Finding the strain along [001] under uniaxial stress that gives BaSrHf2O6 (Pmm2) a chosen volume per atom

Here the volume per atom of BaSrHf2O6 (Pmm2) should come out at 14.715 Å³, within 0.020 Å³. The unknown is the strain along [001] under uniaxial stress. We search for it with PBE runs in the unnamed code. Runs are only possible at 0, +1.2, +2.4 and +3.6 %.

We start at +2.4 %. The result is 14.775 Å³. The result so far is too high. Physics gives a guide here: stretching a crystal usually gives it more volume. Following it, we choose +1.2 % and obtain 14.682 Å³. The target of 14.715 Å³ lies between the results for +1.2 % and +2.4 %. These are neighbouring settings. Neither result is within the tolerance. The closest is +1.2 %, at 14.682 Å³. A straight line between the two reaches the target at about +1.6 %.